The pressure at which the lattice parameter c of Cu2AgSn (R-3m) reaches 21.44 Å, within 0.01 Å, was determined by calculations with PBEsol in VASP. Runs can only be carried out at the following settings: 0, 1.5, 3 and 4.5 GPa.

A value of 21.69 Å was obtained from the first run, at 0 GPa. It is known that pressure usually shortens the lattice parameters. With the current value too high, the search was therefore moved to 3 GPa, where 21.52 Å was found. A straight line through the last two runs reaches the target at about 4.4 GPa. The nearest available setting, 4.5 GPa, was run next and gave 21.44 Å. With this result the target of 21.44 Å is reached within the tolerance, and the search was ended after three runs.